Runs with PBEsol in VASP are used to determine the share of Sr replaced by Ca at which SrSe (rock salt) has a longitudinal speed of sound of 4.27 km/s, within 0.04 km/s. Results can only be obtained for 0, 25, 75 and 100 %.

A first run at 75 % yields 4.79 km/s.

This lies above the target. To establish the direction, a second run is carried out at 25 %, which gives 4.42 km/s.

The last two runs, joined by a straight line, reach the target at approximately 5 %. The next run is therefore at 0 %, which gives 4.27 km/s.

This meets the target within the tolerance, so the search is complete after three runs.